We sought the biaxial strain in the (110) plane at which the volume per atom of InBN2 (P-4m2) reaches 9.967 Å³, within 0.009 Å³, using PBEsol calculations in Quantum ESPRESSO. Only the settings -1, -0.5, 0, +0.5 and +1 % are accessible in the present set of runs.

Starting from −1 %, we obtain 9.778 Å³. At this stage the result was too low. It is known that stretching a crystal usually gives it more volume, so 0 % was chosen next, giving 9.875 Å³. From a straight line through the two most recent points, the target lies at roughly +0.95 %. At +1 %, the closest setting available, we obtain 9.967 Å³. The result agrees with the target of 9.967 Å³ within the tolerance, so the search stopped here.

The runs described above are listed below in the order in which they were performed.

| strain (%) | volume per atom (Å³) |
|---|---|
| −1 | 9.778 |
| 0 | 9.875 |
| 1 | 9.967 |